Which of 11 cadmium-doped crystals has a change in volume per atom of 0.884 %, within 0.100 %? We calculate the change in volume per atom for one candidate at a time, with PBEsol in the unnamed plane-wave code.

We already know the distance to the site's neighbours of every candidate from earlier calculations. Here they are.

```
candidate   crystal structure                                                              defect  mean distance to neighbours (Å)
AlCu                     C2/m                                          Cd-doped, cell of 30 atoms                            2.782
MgMnCr4Se8              F-43m                                          Cd-doped, cell of 28 atoms                            2.732
AlBN2                  Pmc2_1                                          Cd-doped, cell of 32 atoms                            2.096
ZnCN2                   I-42d                                          Cd-doped, cell of 48 atoms                            2.194
NbN                   WC type                                          Cd-doped, cell of 36 atoms                            2.367
LaAlO3                   R-3c                                          Cd-doped, cell of 40 atoms                            2.690
Nb3Sn                   Pm-3n                                          Cd-doped, cell of 32 atoms                            2.948
AgInTe2                 I-42d                                          Cd-doped, cell of 32 atoms                            2.798
Ga3AlN4                  P3m1  Cd-doped, +3% biaxial strain in the (0001) plane, cell of 32 atoms                            2.175
AlGa4InP6                  R3                                          Cd-doped, cell of 24 atoms                            2.497
ZnCu2SiS4              Pmn2_1                                          Cd-doped, cell of 32 atoms                            2.500
```

Earlier results for cadmium-doped crystals show that those with a larger distance to the site's neighbours mostly have a smaller change in volume per atom. We use this to guide the choice.

Candidate one is Cd-doped LaAlO3. The calculation gives −0.469 %.

Too low. Cd-doped NbN has a smaller distance to the site's neighbours, 2.367 Å. Its result is 0.897 %.

This crystal meets the target. No further calculation is needed.